Among 8 crystals of four elements, the one with an effective electron mass of 0.499 mₑ, within 0.020 mₑ, is sought. The effective electron mass is calculated for one candidate at a time with PBEsol in GPAW 26.7.0.

The candidates are listed below together with their minimum direct gap, taken from earlier calculations.

```
candidate   structure  minimum direct gap (eV)
Cs2AgBiBr6      Fm-3m                    2.200
NaIn3P2Te2      P-4m2                    0.443
Li2ScInS4      P222_1                    2.626
Y2MoGeS8        I-4m2                    0.760
Zn6Cd2SeS7       P3m1                    1.266
MgCdSeS          Pmm2                    1.571
MgSc4ZnO8       F-43m                    3.564
Sc2BiIO4       P4/mmm                    2.255
```

Among crystals of four elements, earlier results indicate that the effective electron mass is mostly larger where the minimum direct gap is larger. This trend was used in selecting candidates.

Starting with MgCdSeS, a value of 0.164 mₑ is obtained. Since the value is too low, the search moves to a larger minimum direct gap. For Li2ScInS4, with 2.626 eV, 0.493 mₑ is obtained. This is within the tolerance of the target, 0.499 mₑ, and this crystal is therefore identified as the one sought. The search ended after two runs.